The task is to find the biaxial strain in the (0001) plane at which In4Se3S (P3m1) has an in-plane stress of -0.99 GPa, within 0.20 GPa, using SevenNet-0+D3(BJ) in SevenNet 0.13.0. The choice is limited to -2, -1, +1 and +2 %, since runs are possible only there.

The first result, at +2 %, is 1.52 GPa.
So far the result is too high, and more stretching needs more tensile stress. The search therefore continues with -1 %, giving -0.95 GPa.
The search therefore ends, since the result is within the tolerance.